At what strain along [0001] under uniaxial stress does the transverse strain of CoSn (P6/mmm) reach −0.57 %, to within 0.06 %? This question is addressed here by calculations with PBEsol in the unnamed code. The set of settings at which calculations were possible is limited to -3, -1.5, +1.5 and +3 %.

The search begins at −3 %, where the value obtained is 0.66 %. At this stage the result is too high. It is known that a crystal that is stretched in one direction usually shrinks across it, and the search therefore moves to +1.5 %. This setting gives −0.29 %. A straight line through the last two results reaches the target at about +2.8 %. The nearest available setting is +3 %, which gives −0.56 %. This lies within the tolerance around the target of −0.57 %, and the search ends after three runs.